**Strain along a shortest lattice vector under uniaxial stress required for a given ionisation energy in Zr2PtSnSe8 (single layer)**

Calculations (LDA, GPAW) are used to find at which strain along a shortest lattice vector under uniaxial stress the ionisation energy of Zr2PtSnSe8 (single layer) equals 5.648 eV, to within 0.007 eV. No settings other than -1.6, -0.8, 0, +0.8 and +1.6 % can be run.

The first run is made at 0 %. Result: 5.610 eV. Too low, but one run does not show which way to go. At +1.6 %, 5.662 eV is obtained. A straight line through the last two runs reaches the target at about +1.17 %. The nearest available setting, +0.8 %, gives 5.645 eV. This is within the tolerance, and the search ends.